The density of AgAuSn (I4/mmm) depends on the strain along [110] under uniaxial stress, and PBEsol runs in the unnamed plane-wave code are used to find where it reaches 11.983 g/cm³, within 0.010 g/cm³. Calculations can be performed at -3, -1.5, 0, +1.5 and +3 % only.

At 0 %, the first run yields 11.889 g/cm³.

-1.5 % is chosen next because the value is too low and stretching a crystal usually lowers its density. The calculation returns 11.926 g/cm³.

The last two runs define a straight line that meets the target at about -3.8 %. The nearest possible setting, -3 %, yields 11.987 g/cm³.

The target of 11.983 g/cm³ is met within the tolerance after three runs.

For reference, the runs described above appear below in the order of execution.

```
strain (%)	density (g/cm³)
0	11.889
-1.5	11.926
-3	11.987
```